This entry searches for the strain along [110] under uniaxial stress at which ZnHgSnS4 (I-4) has a volume per atom of 23.549 Å³, within 0.030 Å³. All runs use PBEsol in VASP 6.6.1. Runs are available only at -4.5, -3, -1.5 and 0 %.

First run: -4.5 %, giving 23.173 Å³. Current value: too low. It is known that stretching a crystal usually gives it more volume. That points to -1.5 %, which gives 23.559 Å³. This is within the tolerance. The search ends.